A search among crystals that contain scandium for a given Young's modulus

We ask which of 13 crystals that contain scandium has a Young's modulus of 376.65 GPa, within 10.00 GPa, and calculate the Young's modulus one candidate at a time with PBE in GPAW.

The table below lists the mean nearest-neighbour distance of every candidate from earlier calculations.

| candidate | structure | mean nearest-neighbour distance (Å) |
|---|---|---|
| LiScSn | half-Heusler | 2.74 |
| Sc2InN3 | P-3m1 | 2.27 |
| Sc3TlC | Pm-3m | 2.46 |
| Sc3GaGe | Pm-3m | 2.72 |
| Sc2PBr3 | P4/mmm | 2.67 |
| Sc3AlGe | Pm-3m | 2.72 |
| ScSb | rock salt | 2.94 |
| ScTaPd2Sn2 | R3m | 2.69 |
| ScAl3N4 | Pm-3m | 2.11 |
| ScN | rock salt | 2.25 |
| YScInN3 | P3m1 | 2.33 |
| Sc2AlN3 | I4/mmm | 2.10 |
| ScGa3 | Cu3Au type | 2.92 |

Earlier work on crystals that contain scandium shows the Young's modulus mostly falling as the mean nearest-neighbour distance rises, so candidates with a larger mean nearest-neighbour distance are expected to have a lower Young's modulus.

We begin with ScAl3N4, which gives 438.83 GPa. Too high. The next candidate, ScN, has a larger mean nearest-neighbour distance (2.25 Å) and yields 377.00 GPa. The search therefore ends with this crystal after two runs.